Target mean nearest-neighbour distance of Bi (R-3m): scan over pressure

Calculations with PBEsol in VASP were used to find the pressure giving Bi (R-3m) a mean nearest-neighbour distance of 3.0568 Å, within 0.0030 Å. The set of settings was fixed in advance at 0, 1, 2 and 4 GPa, so runs could be made at these values only.

The run at 0 GPa came first and gave 3.0798 Å. With the value so far too high, the search moved to the side indicated by the physics, because pressure usually brings the atoms closer together. The run at 1 GPa gave 3.0716 Å. From the last two runs, a linear estimate pointed to about 2.8 GPa. At 2 GPa, the nearest setting available, the result was 3.0633 Å. The direction was right but the step too short. The next run, at 4 GPa, gave 3.0471 Å. The search stopped here with no setting inside the tolerance. The target, 3.0568 Å, lay between the results of the adjacent settings 2 GPa and 4 GPa, and neither was within the tolerance. Of the two, 2 GPa was closer, with 3.0633 Å. A straight line between the results met the target at about 2.8 GPa.